To see at which pressure CaZrPd2Pb (Cmmm) attains a lattice parameter c of 3.475 Å, within 0.003 Å, we run a sequence of calculations with PBEsol in Quantum ESPRESSO. The calculations are limited to a fixed set of settings, namely 0, 1, 2 and 3 GPa, and no values in between are available.

At 0 GPa, the starting point, the result is 3.529 Å.

The value so far is too high. Since pressure usually shortens the lattice parameters, the next setting should lie on the side this indicates, and so we take 1 GPa, which gives 3.511 Å.

From a linear estimate based on the last two runs, the target should lie near 3.0 GPa. The run at 3 GPa, as close as the settings allow, gives 3.476 Å.

With this the target of 3.475 Å is reached within the tolerance, and the search ends after three runs.